At which pressure does the density of HfN (NiAs type) reach 14.3 g/cm³, within 0.1 g/cm³? LAK calculations in VASP 6.6.1 answer this. No setting other than 0, 5, 10 and 15 GPa can be run.

Starting point: 0 GPa, giving 13.6 g/cm³. So far the result is too low, and pressure raises the density. The search therefore moves to 5 GPa and obtains 13.8 g/cm³. A linear estimate based on the last two runs gives about 17.5 GPa. The closest setting available is 15 GPa, with 14.3 g/cm³. The result is close enough to 14.3 g/cm³, and the search ends here.